## LaLuMgO4 (Aem2): finding the pressure that gives a chosen effective electron mass

Which pressure brings the effective electron mass of LaLuMgO4 (Aem2) to 1.192 mₑ, within 0.005 mₑ? Calculations with AM05, carried out in SIESTA, settle this. Before these calculations, the structures were relaxed with r2SCAN. Runs are possible at 0, 2, 4 and 6 GPa and at no other setting.

The search starts at 0 GPa, where the value is 1.284 mₑ. With the first run at the edge of the range and its value too high, one side of the range is closed. The next run is at 2 GPa. Its value is 1.229 mₑ. The last two runs define a straight line. It meets the target at roughly 3.3 GPa, so the next run is at 4 GPa. The value is 1.206 mₑ. By a linear estimate, the target lies at about 5.2 GPa. The closest setting we can use is 6 GPa, which gives 1.193 mₑ. This lies within the tolerance. The search ends here.